The minimum direct gap of crystals of three elements: a targeted screening

This search looks among 14 crystals of three elements for one whose minimum direct gap is 8.100 eV within 0.300 eV, calculating candidates one by one with GLLB-SC in GPAW. The crystal structures used here had been relaxed beforehand with a different method, PBE.

The following table collects the mean atomic mass, which is known in advance for all candidates.

```
candidate        mean atomic mass (u)
MgTiO3 (R-3)                    24.03
Zn3CdO4 (Cm)                    46.57
CdPbS2 (P3m1)                   95.93
MgZnO2 (I-42d)                  30.42
GaAlN2 (Cm)                     31.18
Hf5SnN8 (R-3m)                  80.23
AlBiO3 (R32)                    56.79
Mg2SeS (R3m)                    39.91
Cd3SeS2 (P3m1)                  80.05
HfSi3O8 (P3)                    32.56
Si2GeO6 (C2)                    24.98
BaPSe3 (P2_1/c)                 81.04
Zn5CdO6 (P3m1)                  44.61
MgTi2O5 (Cmcm)                  25.00
```

Since earlier results for crystals of three elements show a higher mean atomic mass mostly accompanying a smaller minimum direct gap, the search among them relied on this tendency.

For the first candidate, GaAlN2, the calculation gives 4.397 eV. With the result too low, the search moves to Si2GeO6, whose mean atomic mass of 24.98 u is lower, and obtains 8.004 eV. This is the crystal that was sought, and the search ends here.